Finding the right thickness of a film with (11-20) faces for a chosen mean nearest-neighbour distance in Ti2SeS (P-6m2)

At which thickness of a film with (11-20) faces does the mean nearest-neighbour distance of Ti2SeS (P-6m2) reach 2.4179 Å, to within 0.0020 Å? Calculations with PBEsol in the unnamed plane-wave code can answer that. Not every setting is open to calculation. Runs can be carried out at 6.6, 8.2, 9.8 and 11.5 Å only.

The first run, at 11.5 Å, gives 2.4241 Å. With the first run at a limit of the range and its value too high, the remaining candidates all lie on one side. Trying 9.8 Å next gives 2.4178 Å. Close enough: the search is complete.